The target is a band gap of 3.36 eV for YScO3 (P2/m), within 0.01 eV. The setting to vary is biaxial strain in the (001) plane. Each run uses LDA in SIESTA 5.4.2. The structures came from an earlier relaxation. That relaxation used PBE. The settings at which a calculation may be performed are restricted to -1, -0.5, 0, +0.5 and +1 %.

The first run is at −0.5 %. It gives 3.41 eV. This is too high. One run does not show which way to go. So the second run is at 0 %. It gives 3.39 eV.

Progress, but not enough. The next run goes further, to +0.5 %. The result is 3.36 eV. The result 3.36 eV at +0.5 % is close enough to 3.36 eV. It took three runs to get there.